# Searching crystals that contain lead for a wanted value of maximum zone-centre phonon frequency without LO shift

The target was a maximum zone-centre phonon frequency without LO shift of 346.6 cm⁻¹, with a tolerance of 10.0 cm⁻¹, and the candidates were 10 crystals that contain lead. Each run used PBE in Quantum ESPRESSO 7.5 and covered a single candidate. The mean nearest-neighbour distance of each candidate was already known from earlier calculations and is listed below.

| candidate | structure | mean nearest-neighbour distance (Å) |
|---|---|---|
| PbTiO3 | cubic perovskite | 2.15 |
| SrPbPI | Pmm2 | 2.91 |
| ZnPbS2 | R-3m | 2.70 |
| PbClF | P6_3/mmc | 2.72 |
| Ba2TiPbO6 | Amm2 | 2.14 |
| CaPbF4 | P4/mmm | 2.45 |
| SnPbTe2 | R-3m | 3.22 |
| BaCa2PbS | P4/mmm | 3.00 |
| Ca2PbF6 | P-3m1 | 2.39 |
| Cu2PbO2 | I4_1/amd | 1.98 |

Among crystals that contain lead, earlier results showed that the maximum zone-centre phonon frequency without LO shift was mostly lower where the mean nearest-neighbour distance was larger. The search followed this trend.

A first run was made for Ba2TiPbO6, giving 655.0 cm⁻¹. The last value exceeded the target, so SrPbPI, with its larger mean nearest-neighbour distance of 2.91 Å, was calculated next, giving 258.9 cm⁻¹. According to a straight line through the two latest points, the target corresponded to a mean nearest-neighbour distance near 2.74 Å. We chose PbClF, whose mean nearest-neighbour distance of 2.72 Å came closest, and obtained 237.1 cm⁻¹. The result for PbClF moved away from the target, against the rule of thumb, so mean nearest-neighbour distance was not all that counted. The search went on. Since the value was below the target, the search moved to a smaller mean nearest-neighbour distance with CaPbF4, at 2.45 Å, which gave 352.2 cm⁻¹. At 352.2 cm⁻¹, the result for CaPbF4 met the target, and four runs had been needed in all.